The question is which of 12 films with (010) faces reaches an electron affinity of 4.47 eV, within 0.10 eV. I compute the candidates one by one with HSE06 in VASP 6.6.1. I used structures that had been relaxed beforehand with PBE.

For each candidate, the band gap is available from earlier calculations:

```
candidate        crystal structure    film  band gap (eV)
MgMnS2(010)                     Cm   3.6 Å            2.3
Mg2TeS(010)                     Cm  10.8 Å            3.1
GeSnSb2Te5(010)                 Cm  12.4 Å            0.8
Pb5TeS4(010)                  C2/m   6.5 Å            0.7
ScAlGaN3(010)                 Imm2   6.6 Å            3.0
LaBO3(010)                  P2_1/m   7.7 Å            5.3
HfTiO4(010)                 P2_1/m   5.5 Å            5.3
SiGe2C3(010)                    Cm   9.6 Å            0.5
GaIn2SbAs2(010)               Imm2  13.1 Å            1.1
Na2S(010)                     Pnma  10.8 Å            2.7
Sb2Te2Se(010)                   Pm  14.7 Å            0.7
SrCO3(010)                    Pnma  10.3 Å            5.2
```

Earlier results for films with (010) faces show that those with a larger band gap mostly have a smaller electron affinity. I used this to choose among the candidates.

Na2S(010) comes first, and its electron affinity is 2.04 eV.

To bring the value up, I pick SiGe2C3(010), with a smaller band gap (0.5 eV), and get 4.45 eV.

It matches the target of 4.47 eV, so the search ends with this crystal.